The aim is the number of layers at which InCuTe2 (P-4m2) has an electron affinity of 4.088 eV, to within 0.020 eV. Calculations use PBEsol+D3(BJ) in GPAW. Geometries come from a prior relaxation with PBE+D3(BJ). The available settings are 1, 2, 3 and 5 layers. No other setting can be run.

Starting at 2 layers, the result is 3.843 eV. Too low, but the direction is not yet clear from a single run. A second run at 3 layers gives 3.952 eV. That moved toward the target without reaching it, so the search goes on to 5 layers, which gives 4.080 eV. This is within the tolerance. The search is complete after three runs.